Finding the thickness of a hydrogen-capped film with (10-10) faces that gives SiC (wurtzite) a chosen minimum direct gap

At what thickness of a hydrogen-capped film with (10-10) faces does the minimum direct gap of SiC (wurtzite) reach 3.93 eV, to within 0.03 eV? We answer this with calculations using r2SCAN+rVV10 in VASP. We did not relax the structures with the same method: that step had already been done with PBE. Only the settings 5.4, 8, 10.7 and 13.4 Å are open to calculation, and no values in between can be tried.

Our first calculation is made at 13.4 Å. It gives 3.34 eV.

An extreme setting was used first, and it produced a value below what we want. The search can only go one way from there. The next run, with 10.7 Å, gives 3.42 eV.

Right direction, not far enough. At 8 Å, one step further, the result is 3.58 eV.

The last step went the right way but not far enough, so we go on to 5.4 Å. This gives 3.92 eV.

The search is finished, since this value is close enough to 3.93 eV. It took four runs.